**Adjusting the biaxial strain in the (001) plane until Ti2N (I4_1/amd) has the required density of states near the Fermi level**

I looked for the biaxial strain in the (001) plane at which the density of states near the Fermi level of Ti2N (I4_1/amd) hits 0.370 states/eV per atom (tolerance 0.006 states/eV per atom), using LDA in CP2K 2026.2. Runs are only available at -3, -1.5, 0, +1.5 and +3 %.

I started at 0 % and got 0.397 states/eV per atom.

Too high. With one point the direction is unclear, so a second run at +3 % gives 0.486 states/eV per atom.

The last two runs, joined by a straight line, put the target near -0.9 %. The closest available, -1.5 %, gives 0.371 states/eV per atom.

Close enough to 0.370 states/eV per atom, so that ends the search after three runs.